At which pressure does the density of FeNiB (Ima2) reach 8.175 g/cm³, within 0.020 g/cm³? Calculations with PBEsol in VASP 6.6.1 answer this. The available settings are limited to 0, 4, 8 and 16 GPa.

A first calculation at 0 GPa yields 8.043 g/cm³.

So far the value is too low. It is known that pressure raises the density. This points to 4 GPa as the next setting. The result is 8.165 g/cm³.

This lies within the tolerance. The search ends after two runs.